Finding the pressure that gives Nb3Si (Pm-3n) a set volume per atom

We want to find the pressure at which the volume per atom of Nb3Si (Pm-3n) reaches 15.533 Å³, within 0.040 Å³. We answer this with calculations using PET-OMAD-S in UPET 0.3.1. Only the following settings are possible for the runs: 0, 2, 4, 6 and 8 GPa.

We begin with a run at 0 GPa. It gives 16.217 Å³. The result was too high, so the setting had to change. From physics, pressure lowers the volume per atom. This points to 2 GPa, which gave 16.025 Å³. Fitting a straight line to the last two runs, we expect the target at about 7.1 GPa. We run at 8 GPa, as close as we can get. The result is 15.512 Å³. This result is within the tolerance. The search took three runs in total.